**Screening crystals that contain potassium for a target formation energy**

This section searches 12 crystals that contain potassium for a formation energy of -0.39 eV/atom, with a tolerance of 0.07 eV/atom. The formation energy is calculated for each candidate in turn, with PBEsol in VASP.

The candidates and their volume per atom, as found in earlier calculations, are as follows.

| candidate | structure | volume per atom (Å³) |
|---|---|---|
| K2BrClO6 | R3m | 16.5 |
| KIn2Cl3 | Immm | 30.8 |
| K4SnP2 | R-3m | 35.8 |
| K4CuP2 | R-3m | 32.4 |
| CsK2Sb | Heusler | 39.1 |
| K3TaNb2O9 | Cm | 12.8 |
| K3Na2Cl5 | Immm | 27.1 |
| K4HgP2 | R-3m | 34.9 |
| KTeCN | Pbcm | 24.9 |
| KInP2Te7 | C2 | 33.5 |
| KGdRu2O6 | P4/mmm | 11.7 |
| Cs2KLa3S6 | C2/m | 30.7 |

Earlier results for crystals that contain potassium show that those with a larger volume per atom mostly have a higher formation energy. This guides the choice of the next candidate. For the first candidate, K3Na2Cl5, the result is -1.91 eV/atom. That is too low, so a crystal with a larger volume per atom comes next: CsK2Sb, whose volume per atom is 39.1 Å³. It gives -0.42 eV/atom. Since the value is within the tolerance, this crystal is the answer, and no further crystals need to be checked.